The task is to find the biaxial strain in the (001) plane at which the mean nearest-neighbour distance of ZrHfGe2O8 (P422) reaches 1.8541 Å, within 0.0009 Å. This is determined by calculations with PET-OMAD-S in UPET. Calculations are available only at the following settings: -2.4, -1.2, 0, +1.2 and +2.4 %.

The search starts at +1.2 %, with a result of 1.8616 Å.

So far the value is too high. It is known that stretching a crystal usually moves its atoms apart. The next setting is therefore -1.2 %, which gives 1.8524 Å.

Since the results at -1.2 % and +1.2 % bracket the target, 0 % is tried next and yields 1.8570 Å.

No setting satisfies the tolerance. The neighbouring settings -1.2 % and 0 % bracket the target of 1.8541 Å, and of these -1.2 % comes closest, with 1.8524 Å. Interpolating linearly between them places 1.8541 Å at about -0.8 %.